Choice of pressure to reach a specified density for Lu2BiN (P4/nmm)

This section determines, by PET-OMat-S calculations in UPET 0.3.1, the pressure that brings the density of Lu2BiN (P4/nmm) to 11.01 g/cm³ with a tolerance of 0.05 g/cm³. Runs may be carried out at 0, 2, 4 and 8 GPa, and at no other settings.

Starting at 4 GPa yields 11.28 g/cm³. The value so far is too high. Since pressure raises the density, the next setting lies on the side this indicates, and 0 GPa gives 10.77 g/cm³. A straight line through the last two runs reaches the target at about 1.9 GPa. The nearest available setting is 2 GPa, which gives 11.03 g/cm³. With this the target of 11.01 g/cm³ is met to within tolerance, and no further runs are needed.

The following table sets out all of the runs above, in the order in which they were performed.

```
pressure (GPa),density (g/cm³)
4,11.28
0,10.77
2,11.03
```